To find a crystal among 14 films with (11-20) faces whose electron affinity is 4.563 eV, within 0.060 eV, we run LDA calculations in CP2K 2026.2 for one candidate at a time. The geometries used here come from an earlier relaxation with PBEsol.

The table below lists the band gap of each candidate, taken from earlier calculations.

| candidate | crystal structure | film | band gap (eV) |
|---|---|---|---|
| Al3InN4(11-20) | P3m1 | 4.8 Å | 1.100 |
| AlGa4P2N3(11-20) | R3m | 5.1 Å | 0.826 |
| GaInSbAs(11-20) | P3m1 | 4.3 Å | 1.388 |
| In2PN(11-20) | P3m1 | 5.7 Å | 0.546 |
| AlIn2Sb2P(11-20) | P3m1 | 4.4 Å | 1.443 |
| Al3In2Sb5(11-20) | R3m | 4.5 Å | 1.283 |
| Zn3Cd2Se2S3(11-20) | R3m | 8.0 Å | 1.915 |
| Al4C3(11-20) | R-3m | 6.7 Å | 1.407 |
| AlGaPN(11-20) | P3m1 | 5.2 Å | 1.106 |
| ZnS(11-20) | R3m | 5.7 Å | 2.597 |
| Ga2AsN(11-20) | R3m | 3.6 Å | 2.026 |
| Al4AsP3(11-20) | R3m | 5.9 Å | 0.261 |
| Sc2SeSO(11-20) | P6_3mc | 3.6 Å | 1.829 |
| Ca2SbCl(11-20) | P3m1 | 4.6 Å | 1.333 |

Since earlier results for films with (11-20) faces show that a larger band gap mostly goes with a smaller electron affinity, this trend serves as a guide in the search.

Starting with Al3In2Sb5(11-20), we obtain 3.911 eV. The result is too low. Following the rule of thumb, we pick In2PN(11-20), which has a smaller band gap of 0.546 eV, and obtain 4.899 eV. Joining the two most recent results by a straight line, the target should lie at a band gap of roughly 0.797 eV. We therefore try AlGa4P2N3(11-20) (0.826 eV) and obtain 4.532 eV. This is the crystal that was sought, so the search ends here.